# Matching the density of BaSn2PbS4 (C2/m) to a target through the biaxial strain in the (010) plane

Using VASP 6.6.1 and PBEsol, we sought the biaxial strain in the (010) plane at which the density of BaSn2PbS4 (C2/m) comes to 5.513 g/cm³, with a tolerance of 0.005 g/cm³. No setting other than 0, +0.5, +1 and +1.5 % can be run.

The first run, at 0 %, gives 5.585 g/cm³.

+1 % is run next, because the value is too high and stretching a crystal usually lowers its density. It gives 5.515 g/cm³. The target, 5.513 g/cm³, is met within tolerance, and the search ends.